The task is to find the share of Te replaced by Se at which Bi2Te3 (R-3m) has a lattice parameter c of 30.0026 Å, within 0.1000 Å, using PET-MAD-S 1.6+D3(BJ) in UPET 0.3.1. Calculations are available only at the following settings: 0, 16.7, 50, 83.3 and 100 %.

At 83.3 %, the first run yields 29.2661 Å. The value is too low. With only one run the direction is unknown, so a second run follows at 16.7 %, giving 31.1149 Å.

A straight line through the two latest runs gives about 57 %. Rounded to the nearest setting, 50 %, the run yields 30.0582 Å. The value falls inside the tolerance around the target, 30.0026 Å, and the search ends.